For ZrTiH2 (Pmmm), the volume per atom should come to 11.210 Å³, within 0.007 Å³, and the task is to find the strain along [010] under uniaxial stress that does this. Calculations are made with PBEsol in GPAW 26.7.0. The calculations can be set up at 0, +1, +2 and +3 %, and at no other settings.

The run at 0 % comes out at 11.159 Å³. The value so far is too low. Since stretching a crystal usually gives it more volume, the next run moves to +2 %, which gives 11.250 Å³. A linear estimate from the last two points puts the target near +1.1 %. I run at +1 %, the closest setting, and get 11.206 Å³. With this result inside the tolerance, the search is complete after three runs.